### The shear modulus of crystals of space group Imm2 that contain germanium and a search for a target value

The task is to find which of 9 crystals of space group Imm2 that contain germanium comes to a shear modulus of 33.85 GPa, allowing 4.00 GPa. The candidates are calculated with SevenNet-l3i5 in SevenNet, one at a time. Earlier calculations give the formation energy for every candidate, as shown in the following table.

| candidate | formation energy (eV/atom) |
|---|---|
| Ge9Pb | 0.0631 |
| Si3Ge7 | 0.0011 |
| W2MoSi4Ge2 | -0.2615 |
| SiGeSnPbO8 | -1.5357 |
| Si3GeC2 | 0.0814 |
| HfSiGeSnO8 | -2.2402 |
| ZrSi2Ge2C | -0.0159 |
| Si4GeSn | 0.1067 |
| TiSiGeSnO8 | -2.1458 |

For crystals of space group Imm2 that contain germanium, previous calculations suggest that a higher formation energy usually goes together with a smaller value of the shear modulus. The search made use of this trend.

1. The first candidate is Si3GeC2, and its shear modulus comes out as 71.64 GPa.
2. The value is too high. The next choice is therefore Si4GeSn, which has a higher formation energy of 0.1067 eV/atom, and its result is 34.44 GPa.

The result is within the tolerance, which means this crystal is the answer, found after two runs.